The density of ZrC (rock salt) should come to 7.335 g/cm³, within 0.060 g/cm³. Runs with PBE in VASP search for the share of Zr replaced by Nb that gives it. We can run at 0, 33.3, 66.7 and 100 % only.

The search starts at 100 %, which gives 7.736 g/cm³. Because the first run already sits at the end of the available range and its result is too high, the search continues on the one remaining side with 33.3 %, which yields 6.954 g/cm³. Drawing a straight line through the last two results puts the target near 66 %. The closest available setting is 66.7 %, which gives 7.345 g/cm³. The result is within tolerance, which ends the search after three runs.